Among 13 crystals that contain aluminium, a crystal is sought whose shear modulus is 49.66 GPa, to within 2.00 GPa. For this purpose the shear modulus is calculated candidate by candidate with SevenNet-l3i5 using SevenNet 0.13.0.

Values of the formation energy are available from earlier calculations for all candidates and are summarised in the following table.

| candidate | formation energy (eV/atom) |
|---|---|
| Ti3AlO6 (R3) | -2.8910 |
| Al2Ga4P3N3 (P3m1) | -0.3500 |
| Ba2TaAlO6 (Fm-3m) | -2.9856 |
| Al7Co4Ag3 (P3m1) | -0.0573 |
| ZnAl2O4 (spinel) | -2.6331 |
| Al3Ga2Sb2P3 (R3m) | -0.3308 |
| Sc3AlO6 (R3) | -3.3520 |
| AlGaPbO4 (Cc) | -2.0811 |
| ZnAlInO4 (Imma) | -2.0062 |
| Al7Co5Pt2 (P2/m) | -0.7383 |
| Al4CoNi2Rh (Pmmm) | -0.7557 |
| Al6PN5 (Cm) | -1.1319 |
| AlIn4Sb5 (Cm) | -0.1258 |

The choice is guided by a trend seen in earlier results for crystals that contain aluminium: among them, a higher formation energy mostly goes with a lower shear modulus.

A value of 79.17 GPa results for Al6PN5, the first candidate.

A crystal with a higher formation energy is needed because the last value is too high. The choice falls on Al7Co4Ag3 (formation energy -0.0573 eV/atom), which gives 33.60 GPa.

A linear estimate from the last two results puts the target at a formation energy of about -0.4360 eV/atom. The closest remaining candidate is Al2Ga4P3N3 (-0.3500 eV/atom), for which 40.38 GPa is obtained.

If the last two results are joined by a straight line, the target corresponds to a formation energy of about -0.7506 eV/atom. Among the remaining crystals, Al4CoNi2Rh, at -0.7557 eV/atom, lies nearest. It yields 50.11 GPa.

Since this value lies within the tolerance, the crystal is identified as the one that was sought, four runs having been made in all.